The question for Rh (fcc) is at which shear strain between [110] and [001] its mean nearest-neighbour distance reaches 2.67 Å, within 0.01 Å. We answer it with PBEsol calculations in the unnamed code. The calculations can be done at 0, +2.25, +4.5 and +6.75 % and at no other settings.

Our first calculation was done at +2.25 %. It gives 2.65 Å.

That is too low, and one run does not tell us which way to go, so we made a second run at 0 %. It gives 2.67 Å. The target is met at 0 % with 2.67 Å. In total the search needed two runs.